The question is at which biaxial strain in the (001) plane the volume per atom of Al4GaSbP4 (Cm) reaches 21.68 Å³, within 0.07 Å³. Calculations with PET-OMAD-S in UPET 0.3.1 answer it. Calculations can be performed at -4.5, -3, -1.5 and 0 % and at no other setting.

The first run is made at −4.5 %. It gives 20.77 Å³.

Status: the value is too low. Known relation: stretching a crystal usually gives it more volume. Next setting: −3 %. Result: 21.13 Å³.

The last change helped but fell short. The next setting, −1.5 %, lies further in the same direction. It gives 21.48 Å³.

By a straight line through the last two points, the target lies near −0.6 %. 0 % is the nearest setting available. It yields 21.82 Å³.

The search ends without a match. The target, 21.68 Å³, falls between the results for −1.5 % and 0 %. These two settings are adjacent. Neither lies within the tolerance. The best result is 21.82 Å³, obtained with 0 %. Interpolating linearly gives about −0.6 %.